Screening crystals that contain indium for a wanted effective electron mass

We want to find, among 16 crystals that contain indium, one with an effective electron mass of 0.20 mₑ (within 0.01 mₑ). Each candidate is calculated in turn using optB88-vdW in VASP 6.6.1. For the structures themselves, a relaxation with r2SCAN was done first, and these calculations start from it.

Earlier calculations give the band gap for every candidate, listed below.

| candidate | band gap (eV) |
|---|---|
| Al2GaInO6 (Cm) | 2.2 |
| YScIn2N4 (I-4m2) | 1.1 |
| Na2GaInS4 (I-4) | 2.2 |
| Li2AlInSeS3 (P1) | 2.6 |
| ScAl4GaIn2O12 (P1) | 2.5 |
| ScAl2InO6 (Cm) | 2.8 |
| Li2In2SeS3 (C2) | 2.0 |
| Rb2InAgF6 (Fm-3m) | 1.7 |
| AlIn3N4 (Pm) | 0.4 |
| Ga3In2N5 (I-4m2) | 0.5 |
| ScInO3 (Cm) | 2.5 |
| Li2GaInS4 (I-4) | 2.5 |
| K2GaInS4 (I-4) | 2.2 |
| AlIn2N3 (Immm) | 1.0 |
| NbIn2SbO8 (Cm) | 1.9 |
| Rb2NaInF6 (Fm-3m) | 5.6 |

In crystals that contain indium, the band gap and effective electron mass have tended to move together in earlier results: a larger band gap mostly means a larger effective electron mass. That guides the search.

1. The first candidate is AlIn2N3, with an effective electron mass of 0.14 mₑ.
2. The value is below the target. A crystal with a larger band gap is needed, so I took Rb2InAgF6 (band gap of 1.7 eV), and it gives 0.45 mₑ.
3. A straight line through the last two results puts the target at a band gap of about 1.1 eV. Of the remaining candidates, YScIn2N4 is closest, at 1.1 eV, and it gives 0.19 mₑ.

So this is the one, and the search ends after three runs.